# Finding the biaxial strain in the (100) plane that gives NiPtIr2Si4 (Pm) a target volume per atom

We search for the biaxial strain in the (100) plane that brings the volume per atom of NiPtIr2Si4 (Pm) to 13.874 Å³ ± 0.020 Å³. All runs use SevenNet-0 in SevenNet. The choice of setting is limited to -1.2, 0, +1.2 and +2.4 %.

The search begins at +1.2 %, which gives 14.183 Å³. The last result is too high, and stretching a crystal usually gives it more volume. The next setting is −1.2 %. It yields 13.878 Å³. This lies within the tolerance. The search stops here, after two runs.